Matching a wanted volume per atom across crystals that contain tin

The task: find one of 11 crystals that contain tin whose volume per atom is 13.9 Å³, within 0.7 Å³. We calculate candidates one by one with CHGNet 0.3.0 in the chgnet package. The table gives the known mean atomic mass of each candidate.

| candidate | structure | mean atomic mass (u) |
|---|---|---|
| SnPb3Se4 | Cmmm | 132 |
| Sn2TeS3 | C2 | 77 |
| TiPtSn | half-Heusler | 121 |
| HfSnO4 | P4/mmm | 60 |
| Sn2SeS | Pmm2 | 87 |
| Ag3Sn | Pmmn | 111 |
| YSn3 | Cu3Au type | 111 |
| Ge5Sn3 | P-43m | 90 |
| Sr2ZrSnO6 | P4/mmm | 48 |
| GaHgSn2O6 | R3 | 60 |
| HfSnO4 | Cmmm | 60 |

The choice follows a trend from earlier results for crystals that contain tin: a higher mean atomic mass mostly comes with a larger volume per atom. First we calculate Ge5Sn3. We get 28.7 Å³. This is too high. So we pick a crystal with a lower mean atomic mass: Sr2ZrSnO6, with 48 u. It gives 14.4 Å³. This crystal meets the target. No further calculation is needed.